Tuning the minimum direct gap of AlN (P6_3/mmc) by varying the thickness of a film with (0001) faces

In this example, the thickness of a film with (0001) faces is sought at which the minimum direct gap of AlN (P6_3/mmc) reaches 4.612 eV, within 0.020 eV. The question is answered by calculations with HSE06@PBE in GPAW. The crystal structures used here had been relaxed beforehand with a different method, PBE. The choice of settings is limited, since a run can be set up only at 6.3, 8.4, 10.5 and 12.6 Å.

A value of 4.940 eV is found in the first run, which is made at 6.3 Å. The search was started at an extreme setting, and the result came out too high. Only one direction is left open. With 8.4 Å, the next run yields 4.767 eV. The target has not yet been reached, although the last step went the right way. A run further on, at 10.5 Å, gives 4.610 eV. The required accuracy has been reached, and the search is finished with three runs.